Among 10 crystals that contain calcium, one with a maximum zone-centre phonon frequency without LO shift of 323.68 cm⁻¹, within 8.00 cm⁻¹, is sought. Calculations with PBE in GPAW are run one candidate at a time. For each candidate, earlier calculations provide the volume per atom. These values are given in the table.

| candidate | structure | volume per atom (Å³) |
|---|---|---|
| CaTiSeO2 | P4/mmm | 16.2 |
| CaPbF4 | R-3m | 16.0 |
| CaGe2 | CdI2 type | 23.7 |
| Sr3CaSe4 | Cmmm | 30.1 |
| CaPd2Si2 | I4/mmm | 17.8 |
| Ca3SbN | Pm-3m | 23.1 |
| BaCaZr2O6 | Pmm2 | 14.8 |
| CaGa2Se4 | I-4 | 27.9 |
| Ca3GeO | Pm-3m | 21.4 |
| CaCd2Sb2 | P-3m1 | 29.3 |

For crystals that contain calcium, earlier results link the volume per atom and the maximum zone-centre phonon frequency without LO shift. A larger volume per atom mostly means a lower maximum zone-centre phonon frequency without LO shift. The choice of candidates follows this rule.

CaTiSeO2 is the first candidate. It gives 389.08 cm⁻¹. Since the value is too high, we move to a larger volume per atom. The candidate is CaPd2Si2 (17.8 Å³), which gives 367.64 cm⁻¹. The last two results, on a straight line, put the target near 21.1 Å³ in volume per atom. The nearest remaining candidate, Ca3GeO (21.4 Å³), gives 323.16 cm⁻¹. This crystal is the one we looked for. The search ends here.